# Tuning K2PtH4 (I4/mmm) to a set electron affinity through the thickness of a film with (100) faces

Target: an electron affinity of 2.33 eV for K2PtH4 (I4/mmm), within 0.02 eV. The thickness of a film with (100) faces is varied. Runs use PBEsol in VASP 6.6.1. Runs are available only at 5.7, 8.5, 11.3 and 14.2 Å.

Run 1 at 5.7 Å gives 1.79 eV.

Since the first value was too low and came from an end setting, the search can only move one way. It moves to 8.5 Å, which gives 2.34 eV.

This is within the tolerance. The search ends.